We want to find the biaxial strain in the (0001) plane at which the density of WN (wurtzite) reaches 14.463 g/cm³, within 0.030 g/cm³. To answer this, we run PET-MAD-S 1.6 calculations in UPET. The settings open to us are limited to -3.6, -2.4, -1.2 and 0 %, so only these can be considered.

A first run at 0 % gives a value of 13.868 g/cm³. We know that stretching a crystal usually lowers its density. With the current value too low, this points to -2.4 % as the next setting, and the run there gives 14.245 g/cm³. A straight line through the last two runs reaches the target at about -3.8 %. The nearest setting available is -3.6 %, which gives 14.474 g/cm³. This is within the tolerance, so the search ends here.

All runs described above are summarised in the next table, in the order in which they were made.

| strain (%) | density (g/cm³) |
|---|---|
| 0 | 13.868 |
| -2.4 | 14.245 |
| -3.6 | 14.474 |